The aim is to find the pressure at which ReMoS6 (P4/m) has a volume per atom of 19.4 Å³, to within 0.1 Å³. Calculations were carried out with PBEsol in VASP. Calculations are available only at 0, 2, 4, 6 and 8 GPa.

At 0 GPa, the initial calculation yields 20.2 Å³. So far the value is too high. It is known that pressure lowers the volume per atom. The search therefore continues with 2 GPa, and the result is 19.9 Å³.

The last two runs, joined by a straight line, point to approximately 5.3 GPa. At 6 GPa, the closest available setting, the value is 19.4 Å³. This result is close enough to the target, within the stated tolerance, and the search ends at this point.